**Search among crystals that contain magnesium for a wanted band gap**

Which of 14 crystals that contain magnesium has a band gap of 5.609 eV, within 0.200 eV? To answer this, the band gap was calculated for one candidate at a time with r2SCAN in VASP. All crystal structures were relaxed beforehand with PBEsol. Already available for all candidates is the mean atomic mass, as listed here.

```
candidate,mean atomic mass (u)
MgCd2Se3 (P3m1),81.0
Mg2SiGeO6 (Cc),24.5
Mg2ZrTiO6 (Fm-3m),28.4
La2MgGeO6 (P4/mmm),47.1
Mg2Cd5S7 (R3m),59.6
MgAl2O4 (Imma),20.3
MgZrB2O6 (R-3),23.3
Mg2HfSnO6 (P4/mmm),44.2
Mg3CdO4 (Pm-3m),31.2
MgHfCu2S4 (P-3m1),57.3
Mg4GeSnSe4O4 (Cm),47.7
Mg2GaIn2Hg (Pm),91.4
MgSnS2 (P4/mmm),51.8
Mg3Cd2O5 (Immm),37.8
```

Since, for crystals that contain magnesium, a higher mean atomic mass has mostly been found together with a smaller band gap, this trend served as a guide for the choice.

First in line is Mg4GeSnSe4O4, yielding 0.877 eV. Since the value is below the target, the next choice is MgAl2O4, whose mean atomic mass is lower at 20.3 u. The result is 5.587 eV. The search thus ends with this crystal, which meets the target within the tolerance.